Candidates: 8 crystals that contain hafnium. Target volume per atom 10.317 Å³ ± 0.100 Å³. One calculation per candidate, PBEsol, Quantum ESPRESSO 7.5.

Listed below: candidates and mean atomic mass (known beforehand).

| candidate | structure | mean atomic mass (u) |
|---|---|---|
| Hf3SiO8 | Cmmm | 58 |
| Zr3HfSe8 | C2/c | 90 |
| HfGe3O8 | Amm2 | 44 |
| HfTiN2 | P4/mmm | 64 |
| HfTaPb2O6 | P4/mmm | 87 |
| HfTiN | Cmmm | 80 |
| HfWN2 | P-6m2 | 98 |
| SrHfO3 | Cmcm | 63 |

Among crystals that contain hafnium, those with a higher mean atomic mass have mostly had a larger volume per atom in earlier results, so the search uses mean atomic mass as a guide.

Run 1, Hf3SiO8: volume per atom 11.113 Å³. Above target, so lower mean atomic mass next: HfGe3O8, mean atomic mass 44 u, gives 10.361 Å³. This crystal fits. No further candidates checked.